**Finding a wanted formation energy among crystals that contain tantalum**

This search asks which of 9 crystals that contain tantalum has a formation energy of -1.107 eV/atom to within 0.080 eV/atom. Candidates are calculated one by one with PBEsol, using SIESTA. Each candidate's mean atomic mass is available in advance, as listed below.

```
candidate   structure  mean atomic mass (u)
Ta2V3CN4           Cm                 58.28
TaNb3P4            Cm                 72.95
KNaTa2O6       P4/mmm                 52.00
HfTa2Nb2C5       Imm2                 78.63
TaNbH2O6           R3                 37.19
TaNbN2         P4/mmm                 75.47
HfTiTa2O8      I4/mmm                 59.69
TaPbTe3      P6_3/mmc                154.19
Sr2TaSnO6      P4/mmm                 57.09
```

Earlier results for crystals that contain tantalum show that those with a higher mean atomic mass mostly have a higher formation energy. This guides the choice of candidates. Our first choice is TaNbH2O6, with a result of -2.153 eV/atom. The result is below the target. Next is TaNb3P4, with a higher mean atomic mass of 72.95 u, which gives -1.091 eV/atom. That meets the target: TaNb3P4, with -1.091 eV/atom, found after two runs.